Among 8 crystals of space group Pm, we seek one with a band gap of 1.55 eV within 0.06 eV. The band gap is calculated for one candidate at a time with optB86b-vdW in VASP. The geometries used here were obtained from an earlier relaxation with r2SCAN.

Known values of mean atomic mass for the candidates are given below.

```
candidate    mean atomic mass (u)
AlIn3N4                     53.43
Si4Ge3Pb4C5                 76.19
TaNb2AsO10                  42.98
Si3GeSn2N8                  36.17
PdPtIr2Si4                  99.78
Ni3IrSiGe3                  76.78
HfTi3Si4                    54.30
TiMoCN                      42.46
```

Among crystals of space group Pm, previous calculations indicate that a higher mean atomic mass generally accompanies a smaller band gap, and the selection is made accordingly.

The initial candidate, HfTi3Si4, returns a band gap of 0.00 eV.

The value lies below the target. The next candidate, Si3GeSn2N8, has a lower mean atomic mass of 36.17 u and gives 2.03 eV.

A linear estimate places the target at a mean atomic mass of about 40.46 u. Among the candidates still available, TiMoCN (42.46 u) lies nearest and returns 0.00 eV.

Based on the results obtained so far and the rule guiding the search, the desired crystal would be expected to have a mean atomic mass between 36.17 u and 42.46 u. None of the remaining candidates falls within this interval, so the search concludes without a match after three runs. The closest result was that of Si3GeSn2N8, at 2.03 eV.